## Reaching a wanted ionisation energy in Sr2H3I (P-3m1) by adjusting the thickness of a film with (11-20) faces

For Sr2H3I (P-3m1), we look for the thickness of a film with (11-20) faces that brings the ionisation energy to 3.5 eV, allowing a deviation of 0.1 eV, and we do so by running LDA calculations in SIESTA. Before these calculations were made, the crystal structures had been relaxed with a different method, PBE. In answering this, we are restricted to the settings at which a run can be made, namely 4.2, 6.4, 8.5 and 10.6 Å.

The first run, at 4.2 Å, gives 4.5 eV. A value that is too high at an end of the range tells us which way to go, since settings exist on one side only. The next step is 8.5 Å, and this run gives 3.7 eV.

Going on in the same direction, to 10.6 Å, because the last step did not go far enough, we obtain 3.5 eV. The result therefore lies close enough to the target of 3.5 eV, and we stop after three runs.